The Fermi velocity of SnGeSiC (Pmm2) depends on the pressure. We look for the pressure at which it equals 8.2 ×10⁵ m/s, within 0.1 ×10⁵ m/s. All runs use PBEsol+D3(BJ) in GPAW. All crystal structures had been optimized with PBEsol before the calculations. The allowed settings are 0, 5, 10 and 20 GPa, and no others.

We begin at 20 GPa. The result is 9.2 ×10⁵ m/s. The first setting lies at the end of the range. Its value is too high. So the search continues on the one side that is left, with 10 GPa. This gives 8.9 ×10⁵ m/s. We are closer, but still short of the target. We push on to 5 GPa and get 8.6 ×10⁵ m/s. A straight line through the last two runs reaches the target at about -1.7 GPa. The nearest available setting is 0 GPa. It gives 8.2 ×10⁵ m/s. That is close enough to 8.2 ×10⁵ m/s. No further run is needed.

The next table summarizes the runs described so far. They are listed in the order in which they were carried out.

<table>
<tr><th>pressure (GPa)</th><th>mean Fermi velocity (×10⁵ m/s)</th></tr>
<tr><td>20</td><td>9.2</td></tr>
<tr><td>10</td><td>8.9</td></tr>
<tr><td>5</td><td>8.6</td></tr>
<tr><td>0</td><td>8.2</td></tr>
</table>